This search looks for the biaxial strain in the (0001) plane at which Zr3CN (R-3) has a volume per atom of 14.63 Å³, within 0.03 Å³. Each run uses PET-OMat-S in UPET. Runs are available only at -3, -2, -1 and 0 %.

The first run, at 0 %, gives 14.98 Å³.

So far the result is too high. Because stretching a crystal usually gives it more volume, the search moved to -2 %. That run gave 14.61 Å³.

The target of 14.63 Å³ is reached within the tolerance. The search ends here after two runs.